# Search over biaxial strain in the (0001) plane for a target mean nearest-neighbour distance of Al2O3 (R3m)

The mean nearest-neighbour distance of Al2O3 (R3m) was to be brought to 1.8927 Å, within 0.0008 Å, by choice of the biaxial strain in the (0001) plane. The runs used SevenNet-l3i5 in SevenNet. No runs were possible between or beyond the listed settings, which were -0.75, 0, +0.75 and +1.5 %.

A first run at 0 % gave 1.8843 Å. So far the value had been too low. It is known that stretching a crystal usually moves its atoms apart. On that basis +0.75 % was chosen next, and it gave 1.8886 Å. The last two runs, joined by a straight line, met the target near +1.47 %. The next run used +1.5 %, as near as was available, and gave 1.8927 Å. This was close enough to 1.8927 Å, and the search was closed after three runs.